# Finding the pressure that gives In6Se7 (P2_1/m) a chosen lattice parameter a

For In6Se7 (P2_1/m), we search for the pressure that brings the lattice parameter a to 9.4329 Å, accepting any result within 0.0100 Å. All runs use PET-MAD-S 1.6 in UPET. Runs are available at 0, 1, 2 and 3 GPa and at no other settings.

Starting at 0 GPa, we get a result of 9.5275 Å. The value obtained so far is too high. Since pressure usually shortens the lattice parameters, the next run uses 1 GPa, which gives 9.4692 Å. Fitting a straight line through the last two runs, we expect the target near 1.6 GPa. The closest setting available is 2 GPa, and there the result is 9.4115 Å. We therefore have to stop without a setting that meets the target. The results for 1 GPa and 2 GPa bracket the target of 9.4329 Å, but both miss the tolerance. 2 GPa comes closest, giving 9.4115 Å. A straight line between the two results crosses the target at about 1.6 GPa.